# Which biaxial strain in the (0001) plane yields the wanted volume per atom in Be2AlGaIr4 (R-3m)

At what biaxial strain in the (0001) plane does the volume per atom of Be2AlGaIr4 (R-3m) reach 12.499 Å³, within 0.020 Å³? Calculations with PET-OMat-S in UPET answer this. Only -1.6, -0.8, 0, +0.8 and +1.6 % are open to calculation.

The first setting tried is +1.6 %. It yields 12.818 Å³.

The result is too high, and stretching a crystal usually gives it more volume. So +0.8 % is the next setting. It yields 12.700 Å³.

The linear estimate from the last two runs is about -0.56 %. We take -0.8 %, the nearest available, and obtain 12.486 Å³.

At -0.8 % we have 12.486 Å³, close enough to 12.499 Å³. The search ends after three runs.